Target: a lattice parameter a of 6.598 Å for InSb (zinc blende), within 0.020 Å. Setting to vary: share of In replaced by Ga. Each value is calculated with PET-OMat-S in UPET. The available settings are 0, 25, 50, 75 and 100 %. No other values can be run.

The search begins at 75 %, where the value is 6.325 Å.
The result lies below the target. To see which way to move, we run at 50 %. The value there is 6.430 Å.
The last two runs define a straight line. It meets the target at roughly 10 %. At 0 %, the nearest setting, we get 6.634 Å.
The target lies between the results at 0 % and 50 %. So the next run is at 25 %, between the two. It gives 6.534 Å.
No setting meets the target. 0 % and 25 % are neighbours, and 6.598 Å lies between their results. Neither result is within the tolerance. The closest is 0 %, with 6.634 Å. A straight line between the two results reaches 6.598 Å at about 9 %.